Selecting from crystals that contain manganese by maximum atomic spin moment

Among 14 crystals that contain manganese, we seek one with a maximum atomic spin moment of 3.0 μB (within 0.2 μB). Candidates are calculated singly, with PBE in VASP, until one meets this. The following table shows the volume per atom of the candidates, as found in earlier calculations.

```
candidate    structure  volume per atom (Å³)
HfMn6Ge6        P6/mmm                  14.1
MnZnCd2Se4          Cm                  27.1
TiMnB3C           Pbam                   8.1
Mn2CdTe3         P-3m1                  25.6
Lu3V2MnGe6        Cmmm                  17.6
Mn4Co4Si3Sn         Pm                  12.9
BaMn9Sn4        I4/mcm                  17.7
MnCr2B2           Pnnm                   8.8
Mn3SnN            R-3m                  12.7
MnFe2Ni9        P4/mmm                  11.2
MnFeCoNi          P2/m                  11.1
La3MnBr3         Pm-3m                  32.3
MnFe3B4             Pm                   8.1
MnO               R-3m                  10.9
```

Within crystals that contain manganese, earlier calculations suggest that a larger volume per atom usually comes with a larger maximum atomic spin moment. That tendency guides which candidate is tried next. First, Lu3V2MnGe6 is calculated, giving 2.1 μB. That is too low, so the next candidate is a crystal with a larger volume per atom: Mn2CdTe3, whose volume per atom is 25.6 Å³. It gives 4.1 μB. The result is above the target. We therefore move to a smaller volume per atom and take BaMn9Sn4 (17.7 Å³), which gives 3.0 μB. This crystal meets the requirement, and the search is complete.